## Searching films with (11-20) faces for a wanted ionisation energy

Which of 10 films with (11-20) faces has an ionisation energy of 5.64 eV, within 0.09 eV? We calculate the ionisation energy for one candidate at a time with r2SCAN in the unnamed code. Before these calculations, all structures were relaxed with LDA.

The band gap of every candidate is already known from earlier calculations. The table below collects these values.

```
candidate           crystal structure    film  band gap (eV)
Zr2SN2(11-20)                P6_3/mmc   7.1 Å          1.997
MgSiO3(11-20)                     R-3   7.1 Å          4.341
Hg2AsI(11-20)                     R3m   8.9 Å          1.545
Ga2AsP(11-20)                     R3m   3.9 Å          1.939
Si3Ge3Sn2C2(11-20)                R3m   3.7 Å          0.301
MgSnN2(11-20)                     R3m   6.7 Å          0.685
In4As3N(11-20)                    R3m   6.1 Å          0.703
In2S3(11-20)                      R-3  12.9 Å          1.555
MgSnTeS(11-20)                    R3m  18.3 Å          0.644
Ga5AsP2N2(11-20)                  R3m   7.2 Å          1.349
```

For films with (11-20) faces, a larger band gap has mostly gone along with a higher ionisation energy in earlier results. That trend guides which candidate to try.

The search opens with MgSnN2(11-20), and its ionisation energy is 5.20 eV. The last result is too low, which points to a crystal with a larger band gap. For Ga5AsP2N2(11-20), with 1.349 eV, we get 5.43 eV. A linear estimate through the two most recent results gives a band gap of about 1.955 eV. Of the candidates still available, Ga2AsP(11-20) lies nearest at 1.939 eV, and its result is 5.59 eV. That settles it: this is the crystal the search set out to find.